At which biaxial strain in the (100) plane does the mean nearest-neighbour distance of ZnCdSi2As4 (I-4) come to 2.4201 Å, within 0.0010 Å? This is answered by HSE06 calculations carried out in the unnamed code. Only -1, 0, +1 and +2 % are supported as settings for new runs.

The first run, at +2 %, gives 2.4275 Å. It is known that stretching a crystal usually moves its atoms apart. With the current value too high, 0 % was therefore chosen next, and 2.4120 Å was obtained. A straight line through the last two runs reaches the target at about +1.0 %. The nearest available setting is +1 %, which gives 2.4197 Å. With this, 2.4201 Å is matched within the tolerance after three runs, and the search is closed.